## A worked example: pressure and the minimum direct gap of AlGaIn2N4 (P3m1)

For AlGaIn2N4 (P3m1), we look for the pressure that gives a minimum direct gap of 0.693 eV (within 0.010 eV). Calculations with LDA in FLEUR MaX-R8.1 will tell us. Keep in mind where the structures come from. They were relaxed earlier with PBE. We can only run the calculation at a fixed set of settings. These are 0, 3, 6, 9 and 12 GPa.

We start at 0 GPa. The result is 0.534 eV. The first run sat at the edge of the available settings. Its result was too low, so every remaining candidate lies on one side. We try 6 GPa and get 0.659 eV. A linear estimate gives about 7.6 GPa. We pick 9 GPa, the closest available setting. The run gives 0.713 eV. So the available settings are not fine enough. The target of 0.693 eV falls between the results for 6 GPa and 9 GPa, two neighbours, and both miss. The closer result is for 9 GPa: 0.713 eV. A linear estimate places the target at about 7.9 GPa.